At what biaxial strain in the (111) plane does the density of La2O3 (Ia-3) reach 5.80 g/cm³ within 0.01 g/cm³? Runs with PET-MAD-S 1.6 in UPET settle this. Calculations are available only at 0, +0.8, +1.6 and +2.4 %, so the answer must be chosen from these settings.

The first run, at 0 %, gives 5.94 g/cm³.

The value so far is too high. Since stretching a crystal usually lowers its density, the next run uses +0.8 %, which gives 5.90 g/cm³.

A straight line through the last two runs reaches the target near +2.80 %. The nearest available setting, +2.4 %, gives 5.80 g/cm³.

The result is within the tolerance, which ends the search after three runs.